The mean nearest-neighbour distance of Ba2LaSbO6 (C2/m) is to be brought to 2.1345 Å, within 0.0030 Å, by choosing the pressure. Calculations use PBEsol in VASP. Only the settings 0, 3, 6 and 12 GPa are available for calculation.

Starting at 0 GPa, the result is 2.1894 Å. The search has so far given a value that is too high. We used the fact that pressure usually brings the atoms closer together to choose the next setting. That setting is 3 GPa. The result is 2.1736 Å.

A linear estimate from the last two runs places the target near 10.4 GPa. The run at 12 GPa, the nearest available setting, gives 2.1346 Å. The deviation from 2.1345 Å is within the tolerance. In total, the search took three runs.